Which biaxial strain in the (001) plane gives WMoO6 (Amm2) the volume per atom we want?

Calculations with rev-vdW-DF2, run in VASP 6.6.1, are used here to find the biaxial strain in the (001) plane that brings the volume per atom of WMoO6 (Amm2) to 13.060 Å³ within 0.020 Å³. Not every setting is open to calculation. Runs can be carried out at -1.5, 0, +1.5 and +3 % only.

The first run, at 0 %, gives 12.728 Å³. The result so far is too low, and physics points the way: stretching a crystal usually gives it more volume. Moving accordingly to +3 % gives 13.057 Å³. This lands close enough to the target of 13.060 Å³, and the search stops there.